Calculations with PET-OMat-S, run in UPET, are used to locate the biaxial strain in the (001) plane at which the volume per atom of NiPtSiGe (Pmc2_1) comes to 14.65 Å³, with a tolerance of 0.01 Å³. Calculations are available at -1, -0.5, 0, +0.5 and +1 % and at no other settings.

The first run, at 0 %, gives 14.53 Å³.

With the current result too low, the next step follows from the fact that stretching a crystal usually gives it more volume. That step is +1 %, and its value is 14.65 Å³.

This lies within the tolerance of the target, and the search ends after two runs.